For 13 crystals that contain titanium I look for a density of states near the Fermi level of 0.603 states/eV per atom, allowing 0.030 states/eV per atom. The density of states near the Fermi level is calculated in VASP with PBEsol, one candidate after another.

For each candidate, the table gives its mean nearest-neighbour distance from earlier calculations.

```
candidate	mean nearest-neighbour distance (Å)
TiPtSi2 (Pmmm)	2.5945
Hf3TiN2 (Amm2)	2.1486
Ba2TiTaO6 (P4/mmm)	2.1679
TiVSi2 (R-3m)	2.4465
TiCuW2 (R3m)	2.7276
Ti2TaNbRu4 (P4/mmm)	2.6771
TiCd (R-3m)	2.8908
TiTaCo2Ru2 (Imm2)	2.5242
TiNbAl2Ru4 (P4/mmm)	2.6256
TiGaO3 (R-3)	1.9425
HfTi3N4 (R-3m)	2.1332
Ti2IrMo (Heusler)	2.6732
ZrHfTiN3 (P3m1)	2.1905
```

Earlier results for crystals that contain titanium show that those with a larger mean nearest-neighbour distance mostly have a higher density of states near the Fermi level, and I use this to guide the choice.

Beginning with Ba2TiTaO6, I get 0.213 states/eV per atom. To bring the value up I take TiPtSi2, whose mean nearest-neighbour distance of 2.5945 Å is larger. It yields 0.544 states/eV per atom. On a straight line through the last two results the target lies at a mean nearest-neighbour distance of about 2.6705 Å, so I go to Ti2IrMo, which comes nearest among the rest at 2.6732 Å. It yields 0.792 states/eV per atom. From the last two results, a straight line points to a mean nearest-neighbour distance of about 2.6132 Å. I take TiNbAl2Ru4, whose mean nearest-neighbour distance of 2.6256 Å is the closest remaining, and get 0.622 states/eV per atom. This crystal meets the target of 0.603 states/eV per atom, so the search ends here.